The aim is the pressure at which SrSnPb2 (P4/mmm) has a volume per atom of 30.1 Å³, to within 0.1 Å³. Calculations use PBE+D3(BJ) in CP2K. Only the settings 0, 0.5, 1 and 1.5 GPa are available for calculation, and no values in between can be run.

The first run, at 0 GPa, gives 30.5 Å³.

It is known that pressure lowers the volume per atom. Because the current value is too high, the next run used 1 GPa and obtained 29.8 Å³.

A straight line through the last two runs reaches the target at about 0.57 GPa. The nearest available setting, 0.5 GPa, gives 30.1 Å³.

Since the result is within the tolerance, the search ends.

For reference, the runs described so far are listed below in the order of their execution.

\begin{tabular}{lr}
\hline
pressure (GPa) & volume per atom (Å³) \\
\hline
0 & 30.5 \\
1 & 29.8 \\
0.5 & 30.1 \\
\hline
\end{tabular}